This section looks for a crystal among 11 films that contain hafnium whose ionisation energy is 8.21 eV, within 0.20 eV. Candidates are calculated one after another with PBE0@PBE in GPAW. The geometries come from an earlier relaxation with PBE.

From earlier calculations, the candidates have the following values of the band gap.

\begin{tabular}{lrrr}
\hline
candidate & crystal structure & film & band gap (eV) \\
\hline
HfSiO4(010) & Cmmm & 13.1 Å & 4.260 \\
HfGeTe4(110) & Cmc2\_1 & 7.7 Å & 1.627 \\
HfAlN2F(11-20) & P-6m2 & 11.6 Å & 2.447 \\
Sr2HfO4(010) & Pbam & 15.5 Å & 4.995 \\
MgHf2O5(001) & Cmcm & 15.7 Å & 5.934 \\
Li2HfN2(10-11) & P-3m1 & 5.0 Å & 2.895 \\
HfSnO4(101) & I4\_1/amd & 9.7 Å & 4.370 \\
HfO2(100) & P4\_2/nmc & 5.4 Å & 5.024 \\
ZrHfO4(001) & P2\_1/c & 10.8 Å & 6.084 \\
HfSnS4(110) & I4\_1/a & 4.4 Å & 2.919 \\
HfGeO4(001) & I4\_1/a & 10.6 Å & 6.139 \\
\hline
\end{tabular}

Earlier results for films that contain hafnium show that those with a larger band gap mostly have a higher ionisation energy. This guides the choice of candidates.

1. A first calculation for HfAlN2F(11-20) yields an ionisation energy of 5.15 eV.
2. That is too low, so a crystal with a larger band gap comes next: HfO2(100), with 5.024 eV. It gives 6.45 eV.
3. Since the value is below the target, a candidate with a larger band gap is chosen: HfGeO4(001), at 6.139 eV. Its result is 9.22 eV.
4. Following a straight line through the previous two results, a band gap of about 5.732 eV should hit the target. The candidate nearest to that is MgHf2O5(001) (5.934 eV), giving 7.11 eV.
5. Too low. The search turns to ZrHfO4(001), whose band gap of 6.084 eV is larger, and finds 8.12 eV.

This is the crystal that was looked for, so the search ends here.